## Searching over biaxial strain in the (111) plane for a target band gap in Be4Se3S (P-43m)

Here we search for one setting. What biaxial strain in the (111) plane brings the band gap of Be4Se3S (P-43m) to 3.391 eV? We accept any result within 0.010 eV. The runs use VASP 6.6.1 with G0W0@PBE. Before these calculations, each structure was relaxed with PBE. We can only run the calculation at a fixed set of settings. These are -3, -2, -1 and 0 %.

We begin with a run at 0 %. It returns 3.683 eV.
We started at the extreme setting. The value was too high. So we can only move in one direction, and -2 % comes next. It gives 3.514 eV.
A linear estimate gives about -3.5 %. We pick -3 %, the closest available setting. The run gives 3.397 eV.
This is close enough to the target of 3.391 eV. We stop here.